Among 12 crystals that contain silicon, the one sought has a minimum direct gap of 4.340 eV, allowing 0.200 eV. Its minimum direct gap is obtained candidate by candidate with PBEsol in VASP.

The table lists the candidates with their known mean atomic masses.

<table>
<tr><th>candidate</th><th>mean atomic mass (u)</th></tr>
<tr><td>ZnSiO3 (Pnma)</td><td>28.3</td></tr>
<tr><td>Si4GeSn (I-4m2)</td><td>50.6</td></tr>
<tr><td>SiGeSn2O8 (Pm)</td><td>38.8</td></tr>
<tr><td>SiO2 (Fd-3m)</td><td>20.0</td></tr>
<tr><td>ZrSi3C4 (R3m)</td><td>27.9</td></tr>
<tr><td>SnSiO4 (F-43m)</td><td>35.1</td></tr>
<tr><td>Ba2SiGeO6 (Fm-3m)</td><td>47.1</td></tr>
<tr><td>TiSi3O8 (P-4m2)</td><td>21.7</td></tr>
<tr><td>TiSiO4 (Imm2)</td><td>23.3</td></tr>
<tr><td>SiGe9 (I-4m2)</td><td>68.2</td></tr>
<tr><td>Si6Ge (R3m)</td><td>34.4</td></tr>
<tr><td>Hf2SiPbO8 (I-4m2)</td><td>60.0</td></tr>
</table>

In earlier results for crystals that contain silicon, crystals whose mean atomic mass is higher mostly had a smaller minimum direct gap. The search follows this rule within the family. Starting with Si6Ge gives 1.252 eV. With the result too low, SiO2 is chosen for its lower mean atomic mass of 20.0 u. It returns 5.480 eV. Joining the two latest results by a straight line points to a mean atomic mass of roughly 23.9 u. TiSiO4, with 23.3 u, is nearest among those left and yields 3.964 eV. On a straight line through the previous two results, the target falls at a mean atomic mass of about 22.5 u. Next is TiSi3O8 (21.7 u), giving 4.303 eV. The search ends here, since this crystal meets the target of 4.340 eV.